We look for the biaxial strain in the (0001) plane that brings the volume per atom of Si3Ge2Sn2C3 (R3m) to 16.55 Å³, with a tolerance of 0.05 Å³. The calculations use PET-OMat-S as implemented in UPET 0.3.1. Runs can be carried out at -2, -1, 0, +1 and +2 % but not in between or beyond these settings.

The search begins at 0 %, with a result of 17.08 Å³.

It is well established that stretching a crystal usually gives it more volume. With the current value too high, the sensible next choice is −2 %, and it yields 16.57 Å³. This meets the tolerance, and the search ends here, having taken two runs in total.